The task is to find the pressure at which SiC2N4 (Pn-3m) has a maximum zone-centre phonon frequency without LO shift of 2479.67 cm⁻¹, give or take 4.00 cm⁻¹. We use PBEsol in the unnamed code and try one setting after another. Only 0, 1, 2, 3 and 4 GPa are available as settings for the runs, and any answer must be chosen from among them.

We begin with a first run at 0 GPa, which gives 2421.67 cm⁻¹.

Since the first run sat at the edge of the available settings and its value was too low, all remaining candidates lie on one side. Of these, 2 GPa comes next, and it gives 2460.12 cm⁻¹.

Using a straight line through the last two points, we estimate that the target lies at about 3.0 GPa. The run at 3 GPa, the nearest available setting, yields 2478.73 cm⁻¹.

That result is close enough to the target, 2479.67 cm⁻¹, and the search ends after three runs.

All the runs from this walk-through are gathered in the next table, listed from first to last.

```json
[
  {"pressure (GPa)": 0, "max. phonon at Γ, no LO shift (cm⁻¹)": 2421.67},
  {"pressure (GPa)": 2, "max. phonon at Γ, no LO shift (cm⁻¹)": 2460.12},
  {"pressure (GPa)": 3, "max. phonon at Γ, no LO shift (cm⁻¹)": 2478.73}
]
```